## Pressure that gives TiVSi2 (Cmmm) the wanted mean nearest-neighbour distance

For TiVSi2 (Cmmm), the mean nearest-neighbour distance depends on the pressure. This search finds the pressure that gives a mean nearest-neighbour distance of 2.5083 Å, within 0.0020 Å. The calculations are done with PBE in Quantum ESPRESSO 7.5. Only the settings 0, 4, 8 and 12 GPa are available for runs.

At 0 GPa, the first run gives 2.5224 Å.

The current value is too high. It is known that pressure usually brings the atoms closer together. The search therefore moves to 8 GPa, which gives 2.4944 Å.

A straight line through the last two runs reaches the target at about 4.0 GPa. The nearest available setting is 4 GPa. The run at 4 GPa gives 2.5076 Å.

The result matches the target of 2.5083 Å within the tolerance. No further runs are needed.